# Adjusting share of In replaced by Al to reach a set formation energy for GaIn3O6 (R3)

At which share of In replaced by Al does the formation energy of GaIn3O6 (R3) come to -2.656 eV/atom, within 0.060 eV/atom? This is determined by calculations with PBE in CP2K. The available settings are limited to 0, 33.3, 66.7 and 100 %, and no runs are possible in between.

The first run, at 33.3 %, gives -1.881 eV/atom. The value exceeds the target. To establish which way to go, a run at 0 % follows. It gives -1.554 eV/atom. The value moved away from the target, so 66.7 %, on the opposite side, is run next. Result: -2.274 eV/atom. The value moved toward the target without reaching it. A run further on, at 100 %, yields -2.688 eV/atom. This agrees with the target within tolerance, which ends the search.